At which share of Pt replaced by Ni does the Debye temperature of TiPtGe (half-Heusler) reach 332.28 K, within 9.00 K? Calculations with r2SCAN in the unnamed plane-wave code answer this. The available runs use 0, 25, 50, 75 and 100 %, and nothing lies in between.

A first run at 50 % returns 400.24 K.

The value is too high, but one run cannot tell us the direction. So we try 25 % and obtain 364.51 K.

Drawing a straight line through the last two results, we expect the target at about 2 %. The closest setting we can use is 0 %, which yields 333.84 K.

The search ends here, since the result matches 332.28 K within the tolerance.